## A target estimated Vickers hardness among crystals that contain tin

The candidates are 12 crystals that contain tin. The goal is an estimated Vickers hardness of 3.17 GPa, within 0.20 GPa. Each candidate is calculated separately with PBEsol in GPAW 26.7.0.

Each candidate has a volume per atom from earlier calculations. These values are collected in the following table.

| candidate | structure | volume per atom (Å³) |
|---|---|---|
| GeSn | P-3m1 | 28.589 |
| Si3SnC4 | Pmm2 | 11.586 |
| GeSn | wurtzite | 28.440 |
| Si11Sn | P-4m2 | 21.130 |
| Si5Sn3 | P-43m | 25.003 |
| Si3GeSn2 | Imm2 | 24.909 |
| Si7Sn | Amm2 | 21.668 |
| Si2Ge3Sn | I-4m2 | 23.579 |
| Ge7Sn | P-43m | 24.348 |
| Si2Sn | I-4m2 | 24.424 |
| Sn3N4 | I-43d | 14.563 |
| SiGeSn2 | P3m1 | 27.620 |

Earlier results for crystals that contain tin show that those with a larger volume per atom mostly have a lower estimated Vickers hardness. This guides the choice of candidates. The search starts with Si5Sn3. The result is 6.33 GPa. Since the value is too high, the next crystal needs a larger volume per atom. GeSn (wurtzite) has a volume per atom of 28.440 Å³. Its calculated value is 4.86 GPa. The target is lower than this result. The next choice is GeSn (P-3m1), whose volume per atom is larger, at 28.589 Å³. It gives 3.28 GPa. This is the crystal the search was looking for. It was found after three runs.